Among 10 crystals that contain sulfur, one with a band gap of 0.903 eV, within 0.100 eV, is sought. Candidates are calculated one at a time with G0W0@HSE06 in VASP. All structures had first been relaxed, using HSE06. The mean atomic mass of each candidate is already known:

\begin{tabular}{lrr}
\hline
candidate & structure & mean atomic mass (u) \\
\hline
La2TaNbS8 & C2 & 67 \\
ZnS & wurtzite & 49 \\
ZnS & zinc blende & 49 \\
Cd2Ag4GeSnS8 & Pm & 69 \\
CdAg2SnTe3S & P1 & 108 \\
Y4Cu4Se3SO4 & I4mm & 59 \\
Ca2Ti2S3O3 & Fmm2 & 32 \\
CdAg2SnTe3S & Cc & 108 \\
Mg4Te3S & Cm & 64 \\
LiGaS2 & I-42d & 35 \\
\hline
\end{tabular}

The choice is guided by earlier results for crystals that contain sulfur: where the mean atomic mass is higher, values of band gap are mostly lower. For Mg4Te3S, the first candidate, the band gap is 3.361 eV. This is more than the target, which points toward a higher mean atomic mass. CdAg2SnTe3S (P1), with 108 u, gives 0.892 eV. This is the crystal that was looked for, and the search ends.